The question is which of 9 crystals of three elements has a maximum zone-centre phonon frequency without LO shift of 743.2 cm⁻¹, within 20.0 cm⁻¹. We calculate the maximum zone-centre phonon frequency without LO shift one candidate at a time, with PET-OMat-S in UPET. The table below gives the mean nearest-neighbour distance of the candidates, as found in earlier calculations.

| candidate | structure | mean nearest-neighbour distance (Å) |
|---|---|---|
| GaCuSn | I4mm | 2.73 |
| Mn3Cu3Sn2 | P4mm | 2.72 |
| HfWSi | P3m1 | 2.55 |
| CsMg4P3 | P4/mmm | 2.73 |
| Mg4As2Se | P4/mmm | 2.69 |
| Li2FeTe2 | P-4m2 | 2.73 |
| Ta3RuO8 | Cmmm | 2.02 |
| TiNb2N3 | C2/m | 2.14 |
| Na3CrI6 | P-31c | 2.91 |

We are guided by earlier results for crystals of three elements, in which those with a larger mean nearest-neighbour distance mostly show a lower maximum zone-centre phonon frequency without LO shift.

First we calculate Mg4As2Se and obtain 281.8 cm⁻¹. Too low. The next candidate, Ta3RuO8, has a smaller mean nearest-neighbour distance of 2.02 Å and gives 744.4 cm⁻¹. With this crystal the target of 743.2 cm⁻¹ is met, and the search ends after two runs.